**Locating a wanted effective electron mass among crystals of four elements**

I ask which of 10 crystals of four elements has an effective electron mass of 0.45 mₑ, within 0.02 mₑ, and calculate the effective electron mass for one candidate at a time with r2SCAN in VASP. Before these calculations I relaxed the crystal structures with a different method, PBE.

Earlier calculations give the following values of band gap for the candidates.

```
candidate,structure,band gap (eV)
CaBe2AsP,C2/m,0.9
GaAgSeS,Pc,0.8
LaLuAl2O6,P4/mmm,3.7
Zr2TiSiO8,P-4m2,2.6
Sc2GeSnO6,R3,2.5
ScAl2InN4,P3m1,2.0
GePb4Te2Se3,Cm,0.7
AlInBN3,P3m1,0.4
Hf2VAlO8,I-4,2.0
LuAlGa2O6,R3,4.0
```

I choose candidates with the help of earlier results for crystals of four elements: in these, the band gap and the effective electron mass mostly rise together, so a larger band gap points to a larger effective electron mass.

The first candidate is LaLuAl2O6, and its effective electron mass comes out as 0.52 mₑ.

Too high. I therefore pick Zr2TiSiO8, whose band gap is smaller at 2.6 eV, and obtain 0.46 mₑ.

The search is complete after two runs, since this is the crystal sought.